# Density of TaW7 (P2/m) as a function of strain along [001] under uniaxial stress

At what strain along [001] under uniaxial stress does TaW7 (P2/m) have a density of 19.21 g/cm³, within 0.01 g/cm³? Calculations with PBEsol in Quantum ESPRESSO answer this. Of all possible settings, only -2.25, -1.5, -0.75 and 0 % are covered by calculations.

At -1.5 %, the starting point, the result is 19.33 g/cm³.

The value so far is too high. Since stretching a crystal usually lowers its density, the next setting is -0.75 %, on the side this points to. It gives 19.27 g/cm³.

A straight line through the last two runs reaches the target at about 0.00 %. The nearest available setting is 0 %, which gives 19.21 g/cm³.

With that, the result lies within the tolerance, and the search stops after three runs.